The task: find, among 13 crystals that contain germanium, a crystal whose formation energy is -0.54 eV/atom within 0.04 eV/atom. We run PBEsol in CP2K, one candidate at a time.

For each candidate, the volume per atom is already known from earlier calculations, as listed here.

| candidate | structure | volume per atom (Å³) |
|---|---|---|
| Pt4GePb | P-6m2 | 16.899 |
| PtIr3Si2Ge2 | Amm2 | 14.463 |
| Si5Ge2SnC2 | R3m | 17.563 |
| TiNi2Ge | Pmmn | 12.402 |
| GeTe | rock salt | 26.901 |
| Ge3Pb2C | P3m1 | 25.440 |
| Si4GeSn3 | Pm | 26.260 |
| In2Ge | antifluorite | 26.433 |
| ZrGe5Sn4 | R3m | 29.767 |
| Hf2Ni2Si3Ge | Pm | 15.045 |
| Si7Ge3Sn2 | P3m1 | 23.434 |
| Pt4SiGe | Pmc2_1 | 15.084 |
| ScAlGeO | R-3m | 16.203 |

Earlier results for crystals that contain germanium show that those with a larger volume per atom mostly have a higher formation energy. We use this to choose the next candidate. First up is Si5Ge2SnC2, which gives 0.51 eV/atom. That is too high, so the next pick has a smaller volume per atom: PtIr3Si2Ge2, at 14.463 Å³. It gives -0.29 eV/atom. A linear estimate through the last two points suggests a volume per atom near 13.494 Å³. TiNi2Ge, with 12.402 Å³, is the nearest candidate left, and it gives -0.53 eV/atom. That matches the target -0.54 eV/atom within the tolerance, so this is the crystal we wanted.